So we have 10 crystals that contain boron to pick from. Target band gap: 0.39 eV, tolerance 0.05 eV. Calculations are LDA in PySCF, one crystal at a time. Before these runs, the structures had already been relaxed, using PBE.

First, the mean atomic mass. We already have it for all of them:

| candidate | structure | mean atomic mass (u) |
|---|---|---|
| Li3AuB4C4 | P2/m | 25.76 |
| HoB2 | P6/mmm | 62.18 |
| Li3AgB4C4 | P2/m | 18.33 |
| AlBN2 | P3m1 | 16.45 |
| AlBPN | P3m1 | 20.69 |
| WB2 | P6_3/mmc | 68.49 |
| GaBPN | P3m1 | 31.38 |
| InBPN | P3m1 | 42.65 |
| InBP2 | P3m1 | 46.89 |
| BAs | zinc blende | 42.87 |

We look at earlier results for crystals that contain boron. Those with a higher mean atomic mass mostly show a smaller band gap. So we choose with that in mind.

The first run is AlBPN, and it gives 1.31 eV.

Too high. So next we want a higher mean atomic mass. That's GaBPN, at 31.38 u. It gives 0.38 eV.

Good. This is the crystal we wanted.